The lattice parameter a of Si (diamond) as a function of share of Si replaced by Ge

For Si (diamond), we want the share of Si replaced by Ge at which its lattice parameter a equals 5.72 Å within 0.01 Å. Runs with PBE in Quantum ESPRESSO settle this. Calculations were possible only at 0, 25, 62.5, 87.5 and 100 %.

We start at 100 %, which gives 5.76 Å.
With the first run at an extreme setting and its value too high, every remaining setting lies on one side of it. Of these, we take 87.5 % next, and it gives 5.72 Å.
With this result inside the tolerance, we can stop the search.